**Screening crystals of space group C2/m by mean nearest-neighbour distance**

Which of 11 crystals of space group C2/m comes to a mean nearest-neighbour distance of 2.5872 Å, within 0.0200 Å, is found by calculating the candidates one after another with PBEsol in the unnamed plane-wave code. The mean atomic mass needs no new calculation, since it is known for every candidate. Here it is.

```
candidate   mean atomic mass (u)
Al4Co3                     40.68
Mn2Fe3                     55.48
HfTi2Nb3N6                 53.08
Mg5Cu2O7                   25.76
Ba2YTaO6                   64.05
LiNbO3                     29.57
Ge3C                       57.48
ZrTa2CrW2                 145.47
ZrSiO4                     30.55
Y6AlGaN8                   46.39
Cu3AuSn4                  107.81
```

Among crystals of space group C2/m, a higher mean atomic mass has mostly gone together with a larger mean nearest-neighbour distance in earlier results, and the search makes use of this. We start with ZrTa2CrW2. Its mean nearest-neighbour distance is 2.6998 Å. This is too high, so the next candidate should have a lower mean atomic mass: Cu3AuSn4, with 107.81 u. It gives 2.5895 Å. The value now falls within the accepted range around the target, so this is the crystal the search was after.